What biaxial strain in the (010) plane gives HfTi3O8 (Cm) the wanted effective hole mass

Question: at which biaxial strain in the (010) plane does the effective hole mass of HfTi3O8 (Cm) reach 4.46 mₑ, within 0.08 mₑ? I answer it with PBEsol calculations in SIESTA 5.4.2. Runs are possible at -1.2, 0, +1.2 and +2.4 % only, so I have to work with those points.

Starting point: 0 %, giving 3.02 mₑ.

Too low, and the direction is unknown after one run. Second run at -1.2 %: 2.90 mₑ.

Wrong direction. Next run at +1.2 %, on the other side: 3.17 mₑ.

Still short of the target in the same direction, so next is +2.4 %. Result: 4.46 mₑ.

The result matches the target of 4.46 mₑ closely enough, so I end the search.